Search across 12 crystals that contain gallium. Target volume per atom: 12.94 Å³ ± 0.60 Å³. Each candidate is run with LDA in VASP 6.6.1.

Mean atomic mass, already available, per candidate:

| candidate | mean atomic mass (u) |
|---|---|
| AlGa4In3As8 (R3m) | 78.1 |
| Al3Ga3Sb5As (P3m1) | 81.2 |
| Sc2GaN3 (C2/m) | 33.6 |
| Sc2AlGa3N6 (C2/m) | 34.2 |
| Hf3Ta2Ga3 (P6_3/mcm) | 138.3 |
| GaN (rock salt) | 41.9 |
| Ga5AsN4 (R3m) | 48.0 |
| Lu2AlGaO6 (C2/m) | 54.3 |
| GaAuC2O6 (R-3) | 38.7 |
| GaInSbN (P3m1) | 80.1 |
| YScGaN3 (Imm2) | 40.9 |
| Hf3Ga3Mo2 (P6_3/mcm) | 117.1 |

Guide for the selection: in earlier results for crystals that contain gallium, mean atomic masses and volumes per atom mostly rise together.

Starting point Hf3Ta2Ga3, result 17.46 Å³. This is too high, so a crystal with a lower mean atomic mass comes next: Hf3Ga3Mo2, whose mean atomic mass is 117.1 u. It gives 16.71 Å³. The result is above target, so Al3Ga3Sb5As, with a lower mean atomic mass of 81.2 u, is next. It gives 27.36 Å³. Al3Ga3Sb5As moves away from the target despite its mean atomic mass. The rule of thumb is only rough. Result too high. Next candidate Sc2GaN3, mean atomic mass 33.6 u, lower than before. Result 10.39 Å³. From a linear estimate, the target lies at a mean atomic mass of about 40.8 u. YScGaN3 has 40.9 u and yields 11.52 Å³. The last two points, joined by a straight line, reach the target at mean atomic mass ≈ 50.1 u. Next Ga5AsN4 (48.0 u): 12.83 Å³. Match found after six runs: this is the crystal that was sought.